# Searching crystals that contain gallium for a given volume per atom

This entry searches 15 crystals that contain gallium for a volume per atom of 16.21 Å³ within 0.60 Å³, calculating one candidate at a time by PBE in GPAW.

Each candidate's mean atomic mass is given below. These values are known before the search starts.

```
candidate         structure  mean atomic mass (u)
AlGaPt         half-Heusler                 97.26
VGaC2                   R3m                 36.17
GaFe2B2                Cmmm                 40.61
AlGa3SbAs3             P3m1                 72.83
ScGa3            Cu3Au type                 63.53
VGaC2                  P3m1                 36.17
AlGaIn4Sb3As3            Cm                 95.50
GaAlN2               Pmn2_1                 31.18
Ga3PN2                 P3m1                 44.69
Ga3Co              P4_2/mnm                 67.03
GaIn2H9               P-3m1                 25.70
Li3Ga2                 R-3m                 32.05
MgGa6Pd              P4/mmm                 68.63
GaNi3Bi               P-6m2                 90.96
NaGaCd2               F-43m                 79.38
```

In earlier results for crystals that contain gallium, crystals with a higher mean atomic mass mostly had a larger volume per atom. I rely on this when picking the next candidate.

AlGaPt comes first and gives 17.77 Å³.

Too high. I therefore pick GaNi3Bi, whose mean atomic mass is lower at 90.96 u, and obtain 15.65 Å³.

The result 15.65 Å³ for GaNi3Bi lies close enough to 16.21 Å³, and I stop here, having made two runs.